Calculations with PBEsol in Quantum ESPRESSO were used to find the share of Zn replaced by Be at which the entropy at 298 K of ZnSe (zinc blende) is 29 J/(K·mol of atoms), within 1 J/(K·mol of atoms). Only 0, 25, 50, 75 and 100 % can be run, and nothing in between.

I began at 0 % and got 36 J/(K·mol of atoms). Too high at the extreme setting means the remaining settings are all on one side. The next run uses 50 % and returns 29 J/(K·mol of atoms). That is close enough to 29 J/(K·mol of atoms) to be within the tolerance, so no further runs are needed.